Which of 8 crystals that contain sulfur reaches a minimum direct gap of 2.30 eV, within 0.07 eV? Candidates are calculated one after another with r2SCAN in VASP 6.6.1.

For each candidate, the formation energy is available from earlier calculations. The values are as follows.

```
candidate   structure  formation energy (eV/atom)
Mg2HgTe2S        P3m1                     −0.8449
MgCd5SeS5          Cm                     −0.9249
InCdS2Cl         P2/m                     −0.7511
Mg3Zn3Se5S         Cm                     −1.1541
Hf2As2S         P-3m1                     −0.9446
CdZnS2           Ima2                     −0.8617
AlCuS2            R3m                     −0.8648
Cd8Se5S3         C2/m                     −0.6637
```

Earlier results for crystals that contain sulfur show that those with a higher formation energy mostly have a smaller minimum direct gap. This guides the choice of the next candidate.

Hf2As2S is calculated first and gives 1.25 eV. The value is too low. Mg3Zn3Se5S, whose formation energy is lower at −1.1541 eV/atom, gives 2.30 eV. That meets the target within the tolerance. This crystal is the one sought, and the search ends here.